Biaxial strain in the (001) plane required for a target strain normal to the plane in Si3Ge3N8 (C2)

The question is which biaxial strain in the (001) plane brings the strain normal to the plane of Si3Ge3N8 (C2) to -1.9 %, with a tolerance of 0.2 %. It is answered with PBEsol calculations in VASP 6.6.1. No runs can be made at settings other than -3, -1.5, +1.5 and +3 %.

The first run, at -3 %, gives 1.8 %.

The last result is too high. Given that a crystal that is stretched in a plane usually gets thinner across it, the search moves to -1.5 %. This setting yields 0.9 %.

A straight line through the last two runs reaches the target at about +3.2 %. The nearest available setting is +3 %, which gives -1.8 %.

This meets the target within the tolerance. The search ends after three runs.

The table below lists all runs described above in the order they were performed.

<table>
<tr><th>strain (%)</th><th>normal strain (%)</th></tr>
<tr><td>-3</td><td>1.8</td></tr>
<tr><td>-1.5</td><td>0.9</td></tr>
<tr><td>3</td><td>-1.8</td></tr>
</table>